## Exercise: finding a wanted minimum direct gap among crystals of space group Pnma

Exercise: search 13 crystals of space group Pnma for a minimum direct gap of 5.691 eV. The tolerance is 0.200 eV. We calculate one candidate at a time with PBE in GPAW.

We already have the mean atomic mass for each crystal. It is shown in the table.

```
candidate  mean atomic mass (u)
SrCaSi                     51.9
PbF2                       81.7
KNaTe                      63.2
KCdCl3                     51.6
YScO3                      36.4
PbAs2S4                    69.3
KClO3                      24.5
ScF3                       25.5
CsAlBr4                    79.9
AgSe                       93.4
La2TiO5                    50.7
ScHO2                      19.5
CdF2                       50.1
```

Earlier results give us a guide for crystals of space group Pnma. In them, the mean atomic mass and the minimum direct gap mostly move in opposite directions. So a higher mean atomic mass points to a smaller minimum direct gap.

1. The first candidate is AgSe. Its minimum direct gap comes out as 0.456 eV.
2. Too low. Next comes ScF3, with a lower mean atomic mass of 25.5 u. It yields 5.754 eV.

That is close enough to 5.691 eV. This crystal is our answer.